## A search over films that contain copper for a target surface energy

We have 9 films that contain copper. We want one with a surface energy of 1.182 J/m², give or take 0.020 J/m². Each candidate is calculated separately with SevenNet-l3i5+D3(BJ) in SevenNet. We start from what earlier calculations give us. That is the mean nearest-neighbour distance of every candidate, listed below.

\begin{tabular}{lrrr}
\hline
candidate & crystal structure & film & mean nearest-neighbour distance (Å) \\
\hline
LaCuSeO(100) & P4/nmm & 4.0 Å & 2.36 \\
InCuO2(11-20) & P6\_3/mmc & 5.0 Å & 1.90 \\
InCuSe2(110) & I-42d & 6.2 Å & 2.41 \\
CuScO2(11-20) & P6\_3/mmc & 4.8 Å & 1.88 \\
AlCuNCl(11-20) & P3m1 & 9.7 Å & 1.97 \\
Cs2NbCuSe4(100) & Fddd & 5.7 Å & 2.68 \\
Cu2O(111) & Pn-3m & 7.4 Å & 1.84 \\
CuInS2(110) & I-42d & 7.9 Å & 2.30 \\
AlInCu2O4(010) & C2/m & 7.5 Å & 1.87 \\
\hline
\end{tabular}

Earlier results for films that contain copper show a trend. Those with a larger mean nearest-neighbour distance mostly have a lower surface energy. We use this to guide the choice.

We calculate LaCuSeO(100) first and get 0.871 J/m².

That is too low. So we want a crystal whose mean nearest-neighbour distance is smaller. We take AlCuNCl(11-20), with a mean nearest-neighbour distance of 1.97 Å. It gives 1.079 J/m².

The value is below the target. Next comes a crystal with a smaller mean nearest-neighbour distance: AlInCu2O4(010), at 1.87 Å. Its result is 1.090 J/m².

Too low. We move to Cu2O(111), whose mean nearest-neighbour distance is smaller at 1.84 Å. That gives 1.188 J/m².

This meets 1.182 J/m² within the tolerance. So the search has found its crystal.